## Selecting from crystals of three elements by formation energy

Our task is to find, among 14 crystals of three elements, a crystal with a formation energy of -0.8309 eV/atom, within 0.1000 eV/atom. Each candidate is calculated in turn with PBEsol, using GPAW.

Before starting, we list the mean nearest-neighbour distance of each candidate, which is known from earlier calculations.

```
candidate                  mean nearest-neighbour distance (Å)
TiNbAl6 (C2/m)                                           2.697
Ti2CuIr (P4/mmm)                                         2.637
TaCuSe3 (Amm2)                                           2.460
Hf3CrN4 (Pm-3m)                                          2.223
Cd3Se2S (P-3m1)                                          2.761
ZrTiGe2 (Pmmn)                                           2.645
GaMo4S8 (F-43m)                                          2.322
LuGaO3 (P6_3/mmc)                                        2.008
Al3AsP2 (C222_1)                                         2.387
SrZrO3 (cubic perovskite)                                2.233
Na6ZnGa2 (R-3m)                                          2.883
AlBO3 (R-3c)                                             1.492
AlAuS2 (I-42d)                                           2.325
NaRu3Si2 (P6/mmm)                                        2.544
```

Our choice is guided by earlier results for crystals of three elements, in which a larger mean nearest-neighbour distance mostly went along with a higher formation energy. The first candidate is NaRu3Si2, and the calculation gives a formation energy of -0.0119 eV/atom. As the last result is too high, we pick GaMo4S8, whose mean nearest-neighbour distance of 2.322 Å is smaller, and find -0.8813 eV/atom. This crystal thus meets the target of -0.8309 eV/atom within the tolerance, and the search is complete after two runs.